The question is which share of Ga replaced by Gd brings the volume per atom of Ga2O3 (R-3c) to 10.76 Å³ within 0.20 Å³. It is answered by runs with PBEsol in the unnamed code. Results can be obtained at 0, 25, 50, 75 and 100 % only.

A first calculation at 100 % yields 14.96 Å³.

The first run used an end setting. Its result is too high. So the remaining candidates all lie on one side. The run at 75 % comes next. It yields 13.35 Å³.

By a straight line through the last two results, the target lies at about 35 %. The nearest setting available is 25 %. There the result is 10.73 Å³.

This meets the target of 10.76 Å³. The search took three runs.